For ScInO3 (P6_3/mmc), the question is which pressure gives a lattice parameter a of 3.463 Å, with a tolerance of 0.002 Å. The runs use PBEsol in VASP. Calculations are available only at 0, 1.5, 3, 4.5 and 6 GPa.

The first run, at 1.5 GPa, gives 3.478 Å.

The value found up to this point is too high. Pressure usually shortens the lattice parameters, so the search moves to 3 GPa, where the result is 3.470 Å.

A straight line through the last two runs reaches the target at about 4.3 GPa. The nearest available setting is 4.5 GPa, which gives 3.463 Å.

This meets the target of 3.463 Å within the tolerance, which ends the search.